Controlling the pressure of SnO (CsCl type) through the volume per atom

Which volume per atom brings the pressure of SnO (CsCl type) to 2.1 GPa, within 0.7 GPa, was established by successive PBE calculations with the unnamed code. Calculations are available only at 14.43, 14.891, 15.352, 15.813, 16.273 and 17.987 Å³, so the search is confined to these settings.

The first calculation, at 15.352 Å³, gives 0.4 GPa. Because a smaller volume means a higher pressure, a result that is too low points to the side of the range where 14.43 Å³ lies, and the run at that setting gave 7.5 GPa. Between 14.43 Å³ and 15.352 Å³ the value passes through the target, so 14.891 Å³ is chosen next. It gives 3.7 GPa. The search thus closes without a match. The results at 14.891 Å³ and 15.352 Å³ lie on either side of the target of 2.1 GPa, with 14.891 Å³ the nearer at 3.7 GPa, but neither is within the tolerance. Joining the two results by a straight line puts the target at approximately 15.11 Å³.